We search 8 crystals that contain aluminium for a bulk modulus of 90.2 GPa, allowing a tolerance of 4.0 GPa. Each candidate is treated individually with MACE 0.3.16 at the MACE-MPA-0+D3(BJ) level. Earlier calculations provide the mean nearest-neighbour distance for every candidate, as summarised in the following table.

```
candidate            mean nearest-neighbour distance (Å)
Al2AsCNO (R-3m)                                     1.96
Sc3Al2Ga2InO12 (R3)                                 1.95
Al6SbAs2P3 (Cm)                                     2.39
NbAlO4 (Pnc2)                                       1.89
Al3In3Sb4As2 (Cm)                                   2.61
Sc2AlGa2N5 (C2/m)                                   2.06
AlGaPN (P3m1)                                       2.03
Al4SbAs2P (P3m1)                                    2.44
```

As earlier results for crystals that contain aluminium show, candidates whose mean nearest-neighbour distance is larger usually have a bulk modulus that is lower. The search is steered by this trend.

The search starts with Sc2AlGa2N5, which gives 215.9 GPa. The result being too high, the search proceeds to Al3In3Sb4As2, whose mean nearest-neighbour distance of 2.61 Å is larger. It returns 53.7 GPa. The linear estimate based on the preceding two results gives a mean nearest-neighbour distance of roughly 2.49 Å. We therefore calculate Al4SbAs2P (2.44 Å), the closest remaining candidate, and obtain 83.7 GPa. Drawing a straight line through the last two points, the target corresponds to a mean nearest-neighbour distance near 2.40 Å. Of those left, Al6SbAs2P3 is closest at 2.39 Å, and its result is 91.0 GPa. Its result meets the target of 90.2 GPa, so this is the crystal that was looked for.